Among 10 crystals that contain selenium, we search for one with a band gap of 1.74 eV, within 0.07 eV. Candidates are calculated one at a time with SCAN in VASP. The crystal structures were relaxed beforehand with r2SCAN.

The table lists the known mean atomic mass of every candidate.

```
candidate	structure	mean atomic mass (u)
Ti5Se3S	Cm	56.48
Hf4TeSe2S5	Cm	96.65
Pd4Bi4TeSe3	R3	135.51
Cd3SeS2	Imm2	80.05
ZnSe	wurtzite	72.18
Mg3Te2Se	P3m1	67.85
CdHg4Te4Se	I-4	150.41
LiInSe2	I4/mcm	69.93
CuRh2Se4	spinel	83.61
Hg5Te4Se	I-4	159.23
```

Earlier results for crystals that contain selenium show that those with a higher mean atomic mass mostly have a smaller band gap, which guides the choice.

1. The first candidate is Mg3Te2Se, with a band gap of 2.42 eV.
2. The result is too high. Next is Hf4TeSe2S5, whose mean atomic mass is higher (96.65 u), giving 0.28 eV.
3. By a straight line through the two latest results, the target lies near a mean atomic mass of 77.00 u. Cd3SeS2, at 80.05 u, is nearest and gives 1.20 eV.
4. Linear estimation from the last two results suggests a mean atomic mass near 70.31 u. Among the remaining crystals, LiInSe2 with 69.93 u is closest and gives 1.76 eV.

This crystal satisfies the target within tolerance and is the one sought.